Here the search runs over crystals, not settings: 12 crystals of four elements, each calculated in turn with PBEsol in VASP 6.6.1, until one has an estimated Vickers hardness of 8.9 GPa within 0.2 GPa. We start from the formation energy values of the candidates, which come from earlier calculations:

| candidate | formation energy (eV/atom) |
|---|---|
| Ga5SbAs2P2 (I-4m2) | -0.27 |
| Al2GaIn2P5 (R3m) | -0.36 |
| Al3GaSb2As2 (R3m) | -0.21 |
| Al6SbAs4P (C222) | -0.38 |
| Al2GaP2N (Cm) | -0.62 |
| Al3GaAs2P2 (Pm) | -0.45 |
| Ga2InAsP2 (I-4m2) | -0.29 |
| AlGa3Sb3As (R3m) | -0.15 |
| Al4Ga2Sb3P3 (Pm) | -0.23 |
| AlGaIn2N4 (P-42m) | -0.49 |
| AlGaIn4N6 (P3m1) | -0.29 |
| Al3In2As3P2 (R3m) | -0.35 |

In earlier results for crystals of four elements, the estimated Vickers hardness mostly falls as the formation energy rises, so a higher formation energy points to a lower estimated Vickers hardness. This guides our choice. Candidate one is Ga2InAsP2, and its estimated Vickers hardness is 6.3 GPa. The result is below the target, so we move to a lower formation energy. The crystal Al3GaAs2P2, at -0.45 eV/atom, gives 6.6 GPa. Too low. We pick a crystal with a lower formation energy, Al2GaP2N (-0.62 eV/atom), and get 9.0 GPa. That is close enough to the target of 8.9 GPa, so this crystal is the answer.